### A wanted minimum direct gap among crystals of three elements

I look for a minimum direct gap of 3.71 eV, within 0.20 eV, among 10 crystals of three elements. Each candidate is calculated separately with HSE06+D3(BJ) in the unnamed code. Structural relaxation was done separately, with r2SCAN.

I already have the mean atomic mass for each candidate. It is listed here:

| candidate | structure | mean atomic mass (u) |
|---|---|---|
| Ge3Sn3N8 | R-3m | 49.0 |
| VAg3O4 | I-42m | 54.8 |
| VCu3O4 | I-42m | 38.2 |
| MgTiO3 | P4mm | 24.0 |
| K3VO4 | I-42m | 29.0 |
| SrTiO3 | P4mm | 36.7 |
| AlIn5As6 | Cm | 87.6 |
| Lu4S5O | C2 | 87.6 |
| LaY3O6 | P3m1 | 50.2 |
| Na3VO4 | I-42m | 23.0 |

Previous results for crystals of three elements link mean atomic mass and minimum direct gap. Those with a higher mean atomic mass mostly have a smaller minimum direct gap, and I choose on that basis.

I begin with VAg3O4 and get a minimum direct gap of 2.36 eV.

That is below the target. Next is SrTiO3, with a lower mean atomic mass of 36.7 u. Result: 3.80 eV.

So this is the one, and I stop here.